This section searches 11 films with (100) faces for an electron affinity of 3.04 eV, with a tolerance of 0.10 eV. The calculations use PBEsol in VASP 6.6.1 and proceed candidate by candidate. Earlier calculations give the band gap of every candidate. These values are collected in the following table.

| candidate | crystal structure | film | band gap (eV) |
|---|---|---|---|
| K2HBrO(100) | P2_1/m | 6.3 Å | 3.329 |
| LiBeAs(100) | P4/nmm | 11.2 Å | 1.154 |
| GaAlN2(100) | Pmn2_1 | 4.7 Å | 1.649 |
| RuPbO4(100) | P-42_1m | 4.7 Å | 0.246 |
| NaMgF3(100) | Pnma | 8.2 Å | 5.855 |
| AlIn2P3(100) | I-4m2 | 8.1 Å | 1.197 |
| LuCrO3(100) | Pnma | 11.0 Å | 0.425 |
| Si2CN4(100) | Aea2 | 8.3 Å | 3.602 |
| Cd2Hg3Te4Se(100) | Imm2 | 9.1 Å | 0.858 |
| AlIn2As3(100) | Imm2 | 6.3 Å | 0.367 |
| GaNO4(100) | I-4 | 4.5 Å | 3.183 |

Among films with (100) faces, a larger band gap has in earlier results mostly gone together with a smaller electron affinity. The search draws on this tendency. We begin with NaMgF3(100), which gives 2.21 eV. Since the value is too low, the next candidate should have a smaller band gap. For Si2CN4(100) (3.602 eV), the result is 2.95 eV. With this result the target is met within the tolerance. This crystal is the answer, and the search took two runs.